### Finding the pressure for a target basal-plane lattice thermal conductivity at 300 K in NaCoO2 (R-3m)

The question is at which pressure the basal-plane lattice thermal conductivity at 300 K of NaCoO2 (R-3m) reaches 65 W/(m K), within 1 W/(m K). Calculations with PBEsol in VASP answer it. We can run calculations at the following settings only: 0, 2.5, 5, 7.5 and 10 GPa.

We begin with a run at 0 GPa. This gives 46 W/(m K).

The first run was made at a setting at one end of the range, and its value was too low, so only settings on one side remain. The next run therefore uses 2.5 GPa, which gives 51 W/(m K).

The last two runs define a straight line. That line meets the target at about 9.5 GPa. The next run is at the nearest available setting, 10 GPa, and gives 65 W/(m K).

The result falls inside the tolerance. The search is complete.